### The share of Sb replaced by As at which AlGaInSb3 (Imm2) reaches a target mean nearest-neighbour distance

Which share of Sb replaced by As yields a mean nearest-neighbour distance of 2.5965 Å (within 0.0100 Å) for AlGaInSb3 (Imm2)? We answer with MACE-MPA-0 calculations in MACE 0.3.16. The set of possible settings consists of 0, 33.3, 66.7, 83.3 and 100 % and nothing in between.

We start at 0 % and obtain 2.7183 Å.

The run at the extreme setting returns a value above the target. This leaves settings on one side only, and the next candidate there is 33.3 %. It yields 2.6022 Å.

With this run the target 2.5965 Å is met within the tolerance. The search is complete after two runs.